To find which of 11 crystals of space group I-4m2 has an effective hole mass within 0.1 mₑ of 1.5 mₑ, I calculated the candidates in turn with PBEsol, using VASP 6.6.1.

From earlier calculations, the minimum direct gap of each candidate is already known:

| candidate | minimum direct gap (eV) |
|---|---|
| HfTiSi2O8 | 2.785 |
| Ga2CuPS2 | 0.437 |
| HfSiO4 | 4.059 |
| Zn2HgTe3 | 0.393 |
| KLiMgTe2 | 2.308 |
| ScTaSi2O8 | 3.938 |
| LiZnInS2 | 1.378 |
| Al2GaAsP2 | 1.608 |
| NbGaO4 | 2.080 |
| Y2ScInN4 | 0.729 |
| MgZn2Se2S | 1.828 |

Earlier results for crystals of space group I-4m2 show that those with a larger minimum direct gap mostly have a larger effective hole mass, so I used that to guide my choice.

First up was LiZnInS2, at 0.5 mₑ.

Too low. Next I took KLiMgTe2, whose minimum direct gap is larger (2.308 eV), and got 0.7 mₑ.

That was too low. I tried HfTiSi2O8 next, with a minimum direct gap of 2.785 eV, which is larger, and found 2.1 mₑ.

The search has come up empty. From what I have computed so far, and from the rule that steered the search, the minimum direct gap of the crystal we are after ought to lie between 2.308 eV and 2.785 eV. None of the untried candidates has a value there. For HfTiSi2O8 I found 2.1 mₑ, which is the closest result.